# Which of the crystals that contain aluminium has the wanted formation energy

Here, 16 crystals that contain aluminium are candidates, and the task is to find one whose formation energy is −0.7365 eV/atom, within 0.0300 eV/atom. Formation energy is calculated for each in turn with optB88-vdW in CP2K 2026.2. The table below lists the volume per atom of each candidate, taken from earlier calculations.

```
candidate,volume per atom (Å³)
Y3AlC (Pm-3m),23.2
Al3GaIn2Sb6 (Cm),32.5
AlGa4N5 (R3m),11.6
Sc3AlC (Pm-3m),18.2
Al6BiSb5 (P-4m2),30.8
Al2SbAs (R3m),26.8
AlInB2N4 (P3m1),9.5
TaAl3 (I4/mmm),16.0
TiAlIrW (F-43m),15.0
AlInSbAs (P3m1),30.0
AlGa3Sb2As2 (Pm),26.9
Sc2AlInN4 (P3m1),13.9
AlBN2 (Cmm2),12.0
Al4CuRu (Cmmm),14.4
AlGaBi2 (I-42d),33.7
Al2Au2SeS3 (C2),21.9
```

Earlier results for crystals that contain aluminium show that those with a larger volume per atom mostly have a higher formation energy, and this guides the choice.

AlInSbAs is the first candidate. Its formation energy is −0.2627 eV/atom. Sc3AlC follows, as its volume per atom of 18.2 Å³ is smaller and the last result was too high. The result is −0.7092 eV/atom. This is within the tolerance of the target, so this crystal is the one sought.